Locating a prescribed density of states near the Fermi level within crystals that contain cobalt

There are 10 crystals that contain cobalt to choose from. We look for one with a density of states near the Fermi level of 0.64 states/eV per atom, within 0.03 states/eV per atom, calculating one candidate at a time with WC in SIESTA. Before these calculations, the structures were relaxed with PBEsol.

The table below lists the mean atomic masses of the candidates, which are already known.

| candidate | mean atomic mass (u) |
|---|---|
| CoNi (R-3m) | 58.81 |
| FeCoNi (I4mm) | 57.82 |
| Co2Ni2PdPt3 (P4mm) | 115.86 |
| Co2Ni2Pt3Ru (P4mm) | 115.20 |
| CoNi6Pt (P4/mmm) | 75.77 |
| MnFe3Co2 (P4/mmm) | 56.72 |
| FeCo2Si6 (P-3m1) | 38.02 |
| Co2Ni5 (Immm) | 58.76 |
| Fe3Co2Ni (P4/mmm) | 57.35 |
| CoB (NiAs type) | 34.87 |

The choice is guided by a trend seen in earlier results for crystals that contain cobalt. In these, the density of states near the Fermi level is mostly higher where the mean atomic mass is higher.

1. Starting with Co2Ni5, we obtain 1.25 states/eV per atom.
2. Since the value is too high, the next candidate should have a lower mean atomic mass. For CoB (34.87 u), the result is 0.19 states/eV per atom.
3. The last two results define a straight line. It reaches the target at a mean atomic mass of roughly 45.01 u, so FeCo2Si6, at 38.02 u, is next. Its value is 0.52 states/eV per atom.
4. The value lies below the target. A higher mean atomic mass is called for, and MnFe3Co2, at 56.72 u, gives 0.84 states/eV per atom.

The search ends without a match. On the results so far and the rule that guided the search, the wanted crystal should have a mean atomic mass between 38.02 u and 56.72 u. None of the untried candidates lies in that range. The closest result was that of FeCo2Si6, at 0.52 states/eV per atom.